Tuning the maximum zone-centre phonon frequency without LO shift of ZrO2 (P4_2/nmc) by pressure

We ask at which pressure the maximum zone-centre phonon frequency without LO shift of ZrO2 (P4_2/nmc) reaches 651.54 cm⁻¹, within 2.00 cm⁻¹. PBEsol calculations in Quantum ESPRESSO answer this. Calculations are available only at 0, 2.5, 5 and 7.5 GPa.

Run one uses 0 GPa and gives 640.59 cm⁻¹.

The search began at an end of the available settings. That result falls short of the target. The next candidate is 2.5 GPa, on the only side left. It yields 652.72 cm⁻¹.

The result lies within the tolerance. The search ends after two runs.